Question: at which pressure does the lattice parameter c of GaIn5As6 (P-4m2) reach 18.0539 Å, within 0.0100 Å? Calculations with SCAN in VASP answer it. The only available settings are 0, 0.5, 1 and 1.5 GPa.

At 0 GPa, the first run gives 18.0794 Å.

The current result is too high. This points to 1 GPa, because pressure usually shortens the lattice parameters, and the run at 1 GPa gives 17.9546 Å.

The target lies between the results at 0 GPa and 1 GPa, so the next run is at 0.5 GPa, between them: 18.0272 Å.

Between the neighbouring settings 0 GPa and 0.5 GPa the result crosses the target 18.0539 Å, yet both miss the tolerance. 0 GPa is the closest, at 18.0794 Å, and a straight line between the two results meets the target at roughly 0.24 GPa.